For 12 point defects in crystals that contain arsenic, the question is which one reaches a change in volume per atom of 0.91 % within 0.10 %. One candidate after another is calculated with PBEsol, using VASP.

For each candidate, the distance to the site's neighbours is known from earlier calculations and is given here.

| candidate | crystal structure | defect | mean distance to neighbours (Å) |
|---|---|---|---|
| GaTlAsP | Pmm2 | 25% Si | 2.381 |
| Al2In3As3P2 | Cm | 16.7% S | 2.518 |
| AlGa2In2As5 | R3m | Pb-doped, cell of 30 atoms | 2.724 |
| NbAs | I4_1md | W-doped, cell of 36 atoms | 2.582 |
| Al2In3As5 | Imm2 | Mg-doped, cell of 30 atoms | 2.571 |
| GaIn2Sb2As | P3m1 | 25% Pb | 2.953 |
| In5AsP4 | R3m | S-doped, cell of 30 atoms | 2.641 |
| In2AsP | Cm | 11.1% Se, −1.5% biaxial strain in the (10-10) plane | 2.726 |
| TaAs | I4_1md | Ge-doped, cell of 36 atoms | 2.610 |
| AlGa2As3 | P3m1 | Te-doped, cell of 24 atoms | 2.703 |
| GaInAs2 | Cm | 12.5% Ge | 2.510 |
| AlInAsP | Pmn2_1 | 25% Sn | 2.625 |

Earlier results for point defects in crystals that contain arsenic show that those with a larger distance to the site's neighbours mostly have a larger change in volume per atom, and this guides the choice. Calculation begins with GaTlAsP with 25% Si, which gives 0.47 %. Because the last result is too low, GaInAs2 with 12.5% Ge is chosen next for its larger distance to the site's neighbours, 2.510 Å. It yields 0.97 %. With this value inside the tolerance, the search is complete after two runs.